Sought: a crystal, out of 11 crystals of three elements, whose maximum zone-centre phonon frequency without LO shift is within 7.0 cm⁻¹ of 240.1 cm⁻¹. Method: PBEsol. Program: VASP 6.6.1. One candidate per run. Each candidate is listed with its mean atomic mass, which is already known.

| candidate | mean atomic mass (u) |
|---|---|
| LiAuS2 (Pnnm) | 67 |
| GaAgSe2 (I-42d) | 84 |
| Cu2AgIr (P4/mmm) | 107 |
| Al2SbAs (Cm) | 63 |
| RbNaF2 (R-3m) | 37 |
| Fe2ReSi (Heusler) | 81 |
| LaAlTe3 (I-4m2) | 110 |
| CdSnSe2 (R-3m) | 97 |
| Yb2Ti2O7 (Fd-3m) | 50 |
| CsAgCl2 (Cmcm) | 78 |
| KPbSb (P4/nmm) | 123 |

Among crystals of three elements, a higher mean atomic mass mostly goes with a lower maximum zone-centre phonon frequency without LO shift, according to earlier results. The choice of the next candidate follows this trend. The first candidate is KPbSb. Its maximum zone-centre phonon frequency without LO shift comes out as 105.0 cm⁻¹. Too low. Moving to a lower mean atomic mass, Cu2AgIr (107 u) is calculated next and gives 247.0 cm⁻¹. This is within the tolerance of the target, so this crystal is the one sought.